Here we go through 9 crystals that contain nitrogen, calculating the band gap of one at a time with WC in FLEUR, until one reaches 1.396 eV within 0.100 eV. We took the structures as relaxed with PBE and did not relax them again.

We already know the mean atomic mass of all candidates. It is listed here.

```
candidate	structure	mean atomic mass (u)
Hf3NbN4	R-3m	85.6
Y2Sc2GaN5	R3m	40.7
Li2PbPN	P4/mmm	53.2
YAl2N3	Pmmm	30.8
ZrNb2WN4	Cm	64.6
AlBN2	P-6m2	16.5
ZnSiN2	R-3m	30.4
ZrWN2	P-6m2	75.8
AlN	rock salt	20.5
```

For crystals that contain nitrogen, earlier results suggest that as the mean atomic mass rises, the band gap tends to fall. That helps in choosing which candidate to try. First we calculate ZnSiN2 and obtain 2.087 eV. We need a lower value, so we choose Y2Sc2GaN5 with its higher mean atomic mass of 40.7 u. It gives 0.381 eV. Linear estimation from the last two results points to a mean atomic mass of about 34.6 u. Next is YAl2N3, closest at 30.8 u, giving 1.328 eV. This crystal is the one we were looking for.